The aim is to find the biaxial strain in the (001) plane at which Al2Os (I4/mmm) has a minimum direct gap of 1.16 eV, to within 0.01 eV. Calculations were performed with PBEsol using the unnamed code. Results exist for the settings -1.6, -0.8, 0, +0.8 and +1.6 % only. Intermediate settings were not computed.

The search begins at 0 %, where the result is 1.23 eV. The value is higher than required. A second run, at -0.8 %, is needed to see which way it changes, and it gives 1.29 eV. From the last two points, a linear estimate puts the target at roughly +0.93 %. The nearest setting is +0.8 %, where the result is 1.16 eV. This is within the tolerance, and the search ends here.